Out of 11 crystals of space group P3m1, which one comes to a density of 5.21 g/cm³, within 0.30 g/cm³? We check the candidates one after another with revPBE in Quantum ESPRESSO. What we already know is the mean atomic mass of each crystal:

```
candidate	mean atomic mass (u)
LuYO3	62
ZnCdHgSe3	103
NbMoCN	54
ScAl2N3	23
NbWCN	76
Al2GaN3	28
Hf2TiC2N	74
Ga2AsN	57
GaAlSb2	85
Mg2SeS	40
Al3SbAsP	51
```

The choice is guided by a pattern seen earlier in crystals of space group P3m1. Those whose mean atomic mass is higher mostly have a higher density. The search begins with ScAl2N3, giving 3.23 g/cm³. That falls short of the target, which points to a higher mean atomic mass. The choice is Mg2SeS, with a mean atomic mass of 40 u, and it comes out at 2.60 g/cm³. Contrary to the rule of thumb, Mg2SeS takes us further from the target. The mean atomic mass is clearly not the whole story, but the search continues. Since the value falls short, we look for a higher mean atomic mass and choose LuYO3, with 62 u. Its result is 7.74 g/cm³. Drawing a straight line through the last two points suggests a mean atomic mass of roughly 51 u. The nearest remaining candidate is Al3SbAsP (51 u), which gives 3.42 g/cm³. The last two results, joined by a straight line, reach the target at a mean atomic mass of about 56 u. Among the remaining crystals, Ga2AsN is nearest with 57 u, giving 5.36 g/cm³. That matches the target of 5.21 g/cm³, so this crystal is the one the search was after.